Wanted is the biaxial strain in the (111) plane at which the minimum optical phonon frequency of LiHgP (half-Heusler) comes to 130 cm⁻¹, give or take 2 cm⁻¹. The answer comes from calculations with PBE in GPAW. Results can be obtained at 0, +1, +2 and +3 % only.

The first run, at +1 %, gives 140 cm⁻¹. The result lies above the target. The direction is not yet known from a single run. A second run at 0 % gives 148 cm⁻¹. A straight line through the last two runs reaches the target near +2.2 %. The nearest available setting is +2 %, which gives 129 cm⁻¹. This is within the tolerance of the target. The search ends with three runs in total.